# Selecting one of the crystals of space group I4/mmm by its elastic constant C12

The problem is to find which of 9 crystals of space group I4/mmm has an elastic constant C12 of 79.7 GPa, within 5.0 GPa. The elastic constant C12 is calculated with PET-OMat-S in UPET 0.3.1, for one candidate at a time.

We begin from the values of mean nearest-neighbour distance found in earlier calculations, which are given for each candidate in the table.

| candidate | mean nearest-neighbour distance (Å) |
|---|---|
| WMo8 | 2.738 |
| ZrNb2CN2 | 2.210 |
| Au3Sn | 3.018 |
| Co2Ni | 2.462 |
| SrLaBi | 3.483 |
| Mn3Fe2 | 2.425 |
| In3Sn | 3.382 |
| TiCo2Si2 | 2.340 |
| ZrFe2Sn2 | 2.711 |

Among crystals of space group I4/mmm, a larger mean nearest-neighbour distance has mostly gone together with a lower elastic constant C12 in earlier results. We use this tendency to choose among the candidates.

Starting with ZrNb2CN2, we obtain 227.8 GPa. The value lies above the target, which points to a crystal with a larger mean nearest-neighbour distance. For In3Sn, with 3.382 Å, the result is 37.6 GPa. From a linear estimate based on the last two results, the target should lie at a mean nearest-neighbour distance of about 3.123 Å. The nearest candidate left is Au3Sn (3.018 Å), which gives 86.3 GPa. With these results in hand, the search ends without a match. Taken together with the rule that guided the search, the evidence places the wanted crystal's mean nearest-neighbour distance between 3.018 Å and 3.382 Å, yet none of the untried candidates falls in that interval. The closest value found was that of Au3Sn, at 86.3 GPa.